I ask which of 10 crystals that contain oxygen has a minimum direct gap of 6.3 eV, within 0.2 eV, and calculate the minimum direct gap for one candidate at a time with PBE0 in the unnamed code.

The mean nearest-neighbour distance of each candidate is known from earlier calculations and is listed below.

| candidate | mean nearest-neighbour distance (Å) |
|---|---|
| CdO (R3m) | 2.193 |
| CaPbO3 (R-3) | 2.169 |
| Ca2SiO4 (I4/mmm) | 1.940 |
| CaTiO3 (R-3) | 1.955 |
| CaGeO3 (R-3) | 1.959 |
| Bi2SeO2 (I4/mmm) | 2.503 |
| CaSnO3 (R-3) | 2.097 |
| ZnO (R3m) | 1.977 |
| W2SO5 (P4mm) | 1.862 |
| SiO2 (Pa-3) | 1.810 |

For crystals that contain oxygen, earlier results show that a smaller minimum direct gap mostly comes with a larger mean nearest-neighbour distance. This guides my choice among the candidates.

I start with SiO2 and obtain 7.4 eV. Since the result lies above the target, I choose a candidate with a larger mean nearest-neighbour distance. It is Ca2SiO4 (1.940 Å), and the result is 7.7 eV. The result for Ca2SiO4 moved away from the target, against the rule of thumb, so mean nearest-neighbour distance is not all that counts. I continue the search. Since the result lies above the target, I choose a candidate with a larger mean nearest-neighbour distance. It is ZnO (1.977 Å), and the result is 3.2 eV. The result stays under the target, so the next candidate should have a smaller mean nearest-neighbour distance. For CaTiO3, with 1.955 Å, I get 6.3 eV. With this result the crystal matches the target, and I stop.